The aim is to find the pressure that brings the volume per atom of Si5Ge (Imm2) to 19.51 Å³ with a tolerance of 0.07 Å³. Calculations are carried out at the LDA level in CP2K. No settings other than 0, 2, 4, 6 and 8 GPa were included in the calculations.

The first calculation, at 0 GPa, gives 19.90 Å³. The present value is too high. Because pressure lowers the volume per atom, the appropriate next setting is 4 GPa, and this yields 19.13 Å³. A straight line through the last two runs reaches the target at approximately 2.0 GPa. The nearest available setting, 2 GPa, gives 19.49 Å³. The target is reproduced within the tolerance, and the search terminates at this point.